Matching a desired effective hole mass within a set of crystals of three elements

Which of 10 crystals of three elements has an effective hole mass of 0.21 mₑ, within 0.04 mₑ? We answer this by calculating candidates one by one with PBE+D3(BJ) in Quantum ESPRESSO 7.5. These calculations start from structures previously relaxed with PBE. Earlier calculations provide the minimum direct gap of each candidate, and we list these values here.

| candidate | minimum direct gap (eV) |
|---|---|
| GaBP2 (R3m) | 1.2 |
| Al2AsP (R3m) | 2.1 |
| MgZnTe2 (P-4m2) | 1.5 |
| Al2GaN3 (Immm) | 2.6 |
| LiAlO2 (R-3m) | 6.3 |
| Zn2TeSe (P3m1) | 0.4 |
| MgZnTe2 (P3m1) | 1.2 |
| AlB5P6 (Cm) | 1.4 |
| ZnSiN2 (Pna2_1) | 3.5 |
| Al5P4N (Imm2) | 0.6 |

Since earlier results for crystals of three elements show that a larger minimum direct gap mostly goes with a larger effective hole mass, this trend serves as a guide in the search.

1. The search opens with ZnSiN2, whose effective hole mass is 1.20 mₑ.
2. This is too high, so we turn to a crystal with a smaller minimum direct gap: Zn2TeSe, with 0.4 eV. It gives 0.20 mₑ.

This is the crystal that was sought, so the search ends here.